The question is which biaxial strain in the (11-20) plane brings the minimum direct gap of AlN (wurtzite) to 6.718 eV, within 0.009 eV. Calculations with GLLB-SC in GPAW answer it. The calculations use structures relaxed earlier with r2SCAN. Runs are available only at -2.4, -1.6, -0.8 and 0 %.

At 0 % the result is 6.543 eV. The first run used the setting at one end of the range, and its value came out too low. That leaves only the settings on one side, so −1.6 % is tried next. It gives 6.679 eV. A straight line through the last two runs reaches the target at about −2.06 %. The nearest available setting, −2.4 %, gives 6.715 eV. The target was 6.718 eV. This result is within tolerance, and the search stops here.

Complete run log, in sequence:

| strain (%) | minimum direct gap (eV) |
|---|---|
| 0 | 6.543 |
| −1.6 | 6.679 |
| −2.4 | 6.715 |